Which of 14 films with (100) faces that contain carbon has an electron affinity of 4.66 eV, within 0.10 eV? We answer this by calculating candidates one by one with PBE in GPAW. Earlier calculations provide the band gap of each candidate, and we list these values here.

| candidate | crystal structure | film | band gap (eV) |
|---|---|---|---|
| Cs2C2SN2O(100) | – | 8 Å, O at the surface | 4.12 |
| Si2PbC3(100) | Imm2 | 9.8 Å | 0.19 |
| Si2SnC3(100) | Imm2 | 6.5 Å | 0.44 |
| Si3GeC2(100) | Imm2 | 8.1 Å | 0.25 |
| CaPbB4C4(100) | I422 | 5.4 Å | 0.75 |
| Cs2SeC2SN2(100) | – | 8 Å, Se at the surface | 3.78 |
| Si2Ge2SnC(100) | Imm2 | 3.8 Å | 0.82 |
| Si2GeC(100) | Pmn2_1 | 10.0 Å | 0.37 |
| Si2CN4(100) | Aea2 | 5.5 Å | 3.57 |
| Na4ZrCO6(100) | C2 | 9.3 Å | 2.87 |
| Si3Ge2C(100) | Imm2 | 3.6 Å | 0.82 |
| SnCO4(100) | I-4 | 7.3 Å | 2.44 |
| Si2C(100) | Imm2 | 6.5 Å | 0.34 |
| Si3C(100) | Fmm2 | 8.5 Å | 0.41 |

Earlier results for films with (100) faces that contain carbon show that those with a larger band gap mostly have a smaller electron affinity. This guides the choice of the next candidate.

1. For Si3GeC2(100), the first candidate, the result is 4.89 eV.
2. The value lies above the target, so the next candidate should have a larger band gap. We choose Si2SnC3(100) (0.44 eV) and obtain 4.70 eV.

It matches the target of 4.66 eV, and the search stops with this crystal.